# Reaching a target electron affinity in BN (wurtzite) by varying the thickness of a film with (10-10) faces

The question addressed by these PBEsol calculations in VASP 6.6.1 is at which thickness of a film with (10-10) faces the electron affinity of BN (wurtzite) equals 1.22 eV, within a tolerance of 0.07 eV. Only the settings 4.4, 6.6, 8.8 and 11 Å were available for the runs.

At 8.8 Å, the first calculation gives a value of 2.71 eV.

The first value lies above the target, but with only one point the direction is unclear. A second run at 4.4 Å gives 1.23 eV. The result lies within the tolerance, and the search is complete after two runs.